At which biaxial strain in the (100) plane does the density of ZnCdTeSe (Pmm2) reach 5.676 g/cm³, within 0.006 g/cm³? SevenNet-l3i5+D3(BJ) calculations in SevenNet answer this. The answer is limited to the computed settings, which are -2.4, -1.6, -0.8 and 0 %.

Starting at 0 %, the run gives 5.632 g/cm³. So far the value is too low. It is known that stretching a crystal usually lowers its density. Accordingly -1.6 % is tried next and yields 5.718 g/cm³. Drawing a straight line through the last two runs puts the target near -0.82 %. The closest available setting is -0.8 %, which gives 5.675 g/cm³. The result lies within the tolerance, and the search stops here.